Which of 12 crystals of space group P-4m2 has a band gap of 3.805 eV, within 0.100 eV? The band gap was calculated for one candidate at a time with HSE06 in the unnamed plane-wave code. Before these calculations, all structures were relaxed with PBEsol.

The known mean atomic masses of the candidates are as follows.

```
candidate  mean atomic mass (u)
Ni2PBr                     57.1
Nb5VAs2                    83.2
MnZnTe2                    93.9
NbGaO4                     37.8
Hf3GeO8                    61.3
Y2I2NCl                    80.2
Ni2AsBr                    68.1
YTaO4                      55.6
Ni2SbBr                    79.8
LuNbO4                     55.3
In2SbAs                   106.6
Hf3TiO8                    59.3
```

For crystals of space group P-4m2, earlier results indicate that the band gap is mostly smaller where the mean atomic mass is higher. The choice of candidates follows this tendency.

For YTaO4, the first candidate, the calculated band gap is 3.989 eV. As the result exceeds the target, the search moves to a higher mean atomic mass. The next candidate, Hf3TiO8 (59.3 u), yields 3.850 eV. This crystal meets the target within the tolerance and is the one sought.